**Selection from crystals that contain lanthanum for a given elastic constant C12**

Which of 13 crystals that contain lanthanum has an elastic constant C12 of 243.8 GPa, within 4.0 GPa? Elastic constant C12 is calculated one candidate at a time with r2SCAN in VASP 6.6.1. From earlier calculations, the candidates have the following formation energies.

| candidate | structure | formation energy (eV/atom) |
|---|---|---|
| LaAlO3 | R-3c | −3.6876 |
| LaGe3 | Cu3Au type | −0.3868 |
| ThLaAg4 | P6/mmm | −0.2160 |
| LaNbO3 | cubic perovskite | −3.0270 |
| KLaZr2O6 | P4/mmm | −3.5374 |
| La2PN | P4/mmm | −1.4139 |
| LaAgO2 | R-3m | −2.4277 |
| LaScO3 | cubic perovskite | −3.6875 |
| LaCuO3 | cubic perovskite | −2.2805 |
| LaTlSe2 | R-3m | −1.6753 |
| La3In | Cu3Au type | −0.3912 |
| LaNbSi2O8 | I-4m2 | −3.0690 |
| LaSnPb2 | P4/mmm | −0.5602 |

Among crystals that contain lanthanum, a higher formation energy has mostly gone with a lower elastic constant C12 in earlier results. The choice follows this.

Run 1 is LaScO3, with elastic constant C12 at 82.7 GPa.

The value lies below the target, and a candidate with a lower formation energy is taken: LaAlO3 (−3.6876 eV/atom), which gives 244.7 GPa.

This is the crystal sought, found after two runs.